At which strain along [111] under uniaxial stress does the transverse strain of Cu4SO (P-43m) come to 0.773 %, within 0.100 %? Calculations with PBE+D3(BJ) in CP2K 2026.2 answer this. Only the settings -2, -1, +1 and +2 % are available for this search.

A first run at +1 % returns -0.519 %. So far the result is too low, and a crystal that is stretched in one direction usually shrinks across it. The next run therefore uses -1 % and yields 0.500 %.

A linear estimate from the last two runs puts the target near -1.5 %. The run at -2 %, the closest setting available, gives 0.981 %. The search ends without a match. The results for -2 % and -1 %, two adjacent settings, enclose 0.773 % but both miss the tolerance. Of the two, -2 % comes closest with 0.981 %. Interpolating linearly between them gives an estimate of about -1.6 %.